Target band gap: 1.255 eV, within 0.100 eV. Candidates: 12 crystals of three elements. Calculated one by one, G0W0@PBE, VASP. Geometry came from an earlier relaxation with PBE, not with the method used here. Mean atomic mass for all candidates, known beforehand:

| candidate | mean atomic mass (u) |
|---|---|
| Zn2TeSe (R3m) | 84.33 |
| YAlO3 (cubic perovskite) | 32.78 |
| AlInO3 (R3m) | 37.96 |
| Mg3ZnO4 (P4/mmm) | 25.29 |
| GaInN2 (Pmn2_1) | 53.14 |
| Y2InN3 (P-3m1) | 55.78 |
| ZrPtGe (half-Heusler) | 119.64 |
| Al3Sb2As (P3m1) | 66.56 |
| Ga3InN4 (P3m1) | 47.50 |
| Al3BN4 (P-43m) | 18.47 |
| Al4As3P (R3m) | 45.46 |
| GaInN2 (Cm) | 53.14 |

For crystals of three elements, a higher mean atomic mass mostly goes with a smaller band gap. That is from earlier results. We use it to pick the next candidate.

AlInO3 first. Result: 3.667 eV. Too high. Next comes Zn2TeSe, whose mean atomic mass is higher at 84.33 u. Its result is 1.275 eV. This crystal is the one we wanted. Search done after two runs.